**A target surface energy among films that contain palladium**

We look for a surface energy of 2.0 J/m², within 0.1 J/m², among 9 films that contain palladium. One crystal is calculated at a time. The method is EAM, and the program is LAMMPS 22 Jul 2025.

Previously calculated values of the mean nearest-neighbour distance are shown below. Each row is one candidate.

| candidate | crystal structure | film | mean nearest-neighbour distance (Å) |
|---|---|---|---|
| Fe3Co3NiPd2(10-10) | P31m | 3.8 Å | 2.471 |
| NiPd3(001) | C2/c | 6.6 Å | 2.627 |
| FeNi4Pd2(100) | C2/m | 12.7 Å | 2.508 |
| Ag2Pd(100) | C2/m | 12.7 Å | 2.762 |
| FePd3(111) | Cu3Au type | 4.5 Å | 2.645 |
| FeCo2Pd(110) | P4mm | 7.5 Å | 2.476 |
| Fe3CoNiPd(010) | Cm | 7.2 Å | 2.507 |
| CoNiPd2(110) | Pmm2 | 8.5 Å | 2.542 |
| AgPd3(100) | I4/mmm | 3.9 Å | 2.697 |

Candidates are chosen with one trend in mind. In earlier results for films that contain palladium, those with a larger mean nearest-neighbour distance mostly show a lower surface energy.

1. For AgPd3(100), the first candidate, the surface energy is 1.5 J/m².
2. The value falls short of the target. The search moves to a smaller mean nearest-neighbour distance. Fe3Co3NiPd2(10-10) has 2.471 Å and gives 2.0 J/m².

This crystal reaches 2.0 J/m² within the tolerance. The search stops here.